Using the unnamed code at the PBEsol level, I search 12 crystals of three elements for an effective electron mass of 0.098 mₑ, with a tolerance of 0.020 mₑ, calculating one candidate at a time. From earlier calculations, I have the following values of band gap for the candidates.

```json
[
  {"candidate": "GaAlN2", "structure": "P-6m2", "band gap (eV)": 1.86},
  {"candidate": "Zn3Hg2S5", "structure": "R3m", "band gap (eV)": 0.30},
  {"candidate": "TiSiC2", "structure": "P6_3mc", "band gap (eV)": 0.97},
  {"candidate": "Sc3In2N5", "structure": "C2/m", "band gap (eV)": 1.36},
  {"candidate": "SrTiO3", "structure": "I4/mcm", "band gap (eV)": 1.97},
  {"candidate": "KSbO3", "structure": "R-3", "band gap (eV)": 2.87},
  {"candidate": "Cu2PbO2", "structure": "I4_1/amd", "band gap (eV)": 0.65},
  {"candidate": "Al7As6P", "structure": "R3m", "band gap (eV)": 1.29},
  {"candidate": "Zn2TeSe", "structure": "Cm", "band gap (eV)": 1.00},
  {"candidate": "Cu3AgBr4", "structure": "P-43m", "band gap (eV)": 0.37},
  {"candidate": "PaYO4", "structure": "I4_1/amd", "band gap (eV)": 2.92},
  {"candidate": "Lu2SO2", "structure": "Ima2", "band gap (eV)": 2.20}
]
```

For crystals of three elements, earlier results indicate that the effective electron mass is mostly larger where the band gap is larger. This guides my choice. The first candidate is SrTiO3, for which I obtain 0.588 mₑ. The value lies above the target, so I select Zn2TeSe, with a smaller band gap of 1.00 eV. I find 0.086 mₑ. The value agrees with 0.098 mₑ within the tolerance, so this crystal is the answer to the search.